# Biaxial strain in the (0001) plane and the strain normal to the plane of ScNbSe4 (P-6m2)

This section asks one question. What biaxial strain in the (0001) plane gives ScNbSe4 (P-6m2) a strain normal to the plane of -1.48 %, within 0.30 %? Runs with PBE+D3(BJ) in VASP settle it. We can compute results at -2.4, -1.2, +1.2 and +2.4 %, and at no other setting.

We start at -1.2 %. The result is 0.97 %. The current result is too high. Because a crystal that is stretched in a plane usually gets thinner across it, the search turned to +1.2 %, which gave -0.88 %. A linear estimate from the last two runs points to about +2.0 %. We run the closest setting, +2.4 %, and get -2.57 %. Two neighbouring settings, +1.2 % and +2.4 %, bracket the target of -1.48 %. Their results both fall outside the tolerance. No other settings lie between them. The best is +1.2 %, with -0.88 %. Interpolating in a straight line gives about +1.6 %.